# Mean nearest-neighbour distance of Ga3AlN4 (P3m1) as a function of biaxial strain in the (0001) plane

At which biaxial strain in the (0001) plane does the mean nearest-neighbour distance of Ga3AlN4 (P3m1) reach 1.924 Å, within 0.001 Å? PET-MAD-S 1.6 calculations in UPET 0.3.1 answer this. Calculations are available only at 0, +1, +2 and +3 %.

A first calculation at +1 % yields 1.933 Å.

The value so far is too high. Since stretching a crystal usually moves its atoms apart, the next run uses 0 %, which gives 1.924 Å.

The result meets the target of 1.924 Å within the tolerance. The search is complete.